## Finding a target volume per atom among crystals that contain selenium

To find which of 10 crystals that contain selenium reaches a volume per atom of 32.798 Å³ within 0.500 Å³, the volume per atom is calculated for one candidate after another with MACE-MPA-0+D3(BJ) in MACE 0.3.16.

The table below lists the mean atomic mass already known for each candidate.

| candidate | mean atomic mass (u) |
|---|---|
| In2TeSe (P-3m1) | 109.05 |
| ZrSiSe (P4/nmm) | 66.09 |
| GeSn3Se8 (P2/m) | 88.38 |
| SbAsTeSe2 (R3m) | 96.44 |
| ZrHfSe2S2 (P-3m1) | 81.96 |
| Zr3Se4S2 (C2/m) | 72.63 |
| Cs2CdSeSO6 (R3m) | 53.20 |
| BiSb3Se6 (R3m) | 104.81 |
| Ga2In6Te3Se5 (Pm) | 100.38 |
| InCuSe2 (P-4m2) | 84.08 |

Trend from earlier results, limited to crystals that contain selenium: higher mean atomic mass, mostly larger volume per atom. Candidates are picked accordingly.

First calculated: Ga2In6Te3Se5, at 30.488 Å³.

Since the value is below the target, a candidate with a higher mean atomic mass follows: In2TeSe, at 109.05 u. Result: 32.678 Å³.

It matches the target of 32.798 Å³. Search complete after two runs.